Target: a density of 4.6 g/cm³ for GaP (zinc blende), within 0.1 g/cm³. Setting: share of P replaced by Sb. Method: r2SCAN in the unnamed plane-wave code. Calculations are available only at 0, 25, 50, 75 and 100 %.

The first run, at 100 %, gives 5.5 g/cm³. The search began at an end of the available settings. That result exceeds the target. The next candidate is 50 %, on the only side left. It yields 5.0 g/cm³.

A linear estimate from the last two runs gives about 10 %. We run at 0 %, the closest setting, and obtain 4.1 g/cm³. A straight line through the last two points meets the target near 28 %. We take 25 %, the nearest setting, which gives 4.6 g/cm³. The result lies within the tolerance. The search ends after four runs.